This part of the report searches for the thickness of a film with (100) faces that gives ZrSiTe (P4/nmm) a work function of 4.684 eV, within 0.008 eV, based on calculations with rSCAN in VASP. For the structures, I used geometries that had been relaxed earlier with PBEsol. Only the settings 3.7, 5.5, 7.4 and 9.2 Å were available for the runs.

Starting at 9.2 Å, the calculation returns 4.531 eV. A value below the target was obtained in the first run, which used a setting at one end of the range. The search is therefore continued on the one remaining side, with 7.4 Å. The result is 4.561 eV. The previous step went the right way without getting far enough, and so the next run at 5.5 Å, further on, gives 4.590 eV. The last step went in the right direction but not far enough, so the next run was made further on at 3.7 Å, which gives 4.684 eV. This value is sufficiently close to the target, and so no further runs were needed.